Out of 12 crystals that contain aluminium, we look for one with a minimum direct gap of 4.085 eV, within 0.100 eV, and compute the minimum direct gap one candidate at a time with r2SCAN in VASP. We take the crystal structures as relaxed beforehand with PBEsol, and compute everything here on top of them.

The table gives the mean atomic mass of each candidate, which we know from the start:

| candidate | structure | mean atomic mass (u) |
|---|---|---|
| AlGaAg2O4 | Pc | 47 |
| InAlN2 | Pna2_1 | 42 |
| Al4SbAs2P | Pmm2 | 51 |
| AlInSbAs | R3m | 85 |
| Al2CS | R3m | 25 |
| Y2ScAlO6 | P4/mmm | 35 |
| AlB2N3 | I-4m2 | 15 |
| Al8SbAs7 | Pm | 54 |
| Al2GaIn2N5 | R3m | 42 |
| InAlN2 | I-42d | 42 |
| Al2Ga2SnO8 | C2/m | 34 |
| RbAlPBr | Cc | 56 |

Earlier results for crystals that contain aluminium show that those with a higher mean atomic mass mostly have a smaller minimum direct gap. We use that to pick which candidate to try.

We try Y2ScAlO6 first and find 2.922 eV. That is too low, so we pick a crystal with a lower mean atomic mass: AlB2N3, at 15 u, which gives 4.139 eV. That is the one we want, so we stop the search after two runs.